### Matching a required work function within a set of films that contain silicon

Using PBEsol in GPAW, calculate the work function of 9 films that contain silicon one by one until one comes to 3.61 eV within 0.07 eV. The candidates and their mean nearest-neighbour distances, known from earlier runs:

```
candidate	crystal structure	film	mean nearest-neighbour distance (Å)
CoCuSi4(11-20)	R-3m	3.8 Å	2.31
TiNiSi2(001)	Pmmn	9.7 Å	2.36
PdPtSiGe(100)	Pmn2_1	8.9 Å	2.41
MgAlCuSi(001)	–	7 Å, Si at the surface	2.46
ZrPtSi2(010)	Pmc2_1	20.8 Å	2.54
Si3C(11-20)	P3m1	11.8 Å	2.00
SiC(10-10)	NiAs type	9.9 Å	1.99
NiSi2(0001)	CdI2 type	15.9 Å	2.37
ZrCuSiAs(100)	P4/nmm	3.6 Å	2.45
```

Earlier results for films that contain silicon show that those with a larger mean nearest-neighbour distance mostly have a smaller work function. Used this to choose the next candidate.

Began with SiC(10-10) and got 6.05 eV. Too high, so next a crystal with a larger mean nearest-neighbour distance: ZrPtSi2(010) (mean nearest-neighbour distance 2.54 Å), which gives 3.10 eV. Linear estimate from the last two results: target near a mean nearest-neighbour distance of 2.44 Å. Closest remaining candidate is ZrCuSiAs(100) (2.45 Å). Result: 4.76 eV. A straight line through the last two results puts the target at a mean nearest-neighbour distance of about 2.51 Å. Nearest of those left is MgAlCuSi(001), at 2.46 Å, and it gives 3.58 eV. Match found: this is the crystal that was looked for. Search closed.